Finding the pressure that gives Pb6SeS5 (C2/m) a chosen density

For Pb6SeS5 (C2/m), the question is which pressure gives a density of 7.57 g/cm³ within 0.02 g/cm³. It is answered with TPSS calculations, run in VASP 6.6.1. Calculations can be run only at the settings 0, 1, 2 and 4 GPa, so the answer has to be taken from among these values.

The search starts at 1 GPa, with a result of 7.70 g/cm³.

Here the value is too high, and pressure raises the density. This points to 0 GPa as the next setting, which yields 7.57 g/cm³. The result lies within the tolerance, and the search stops here.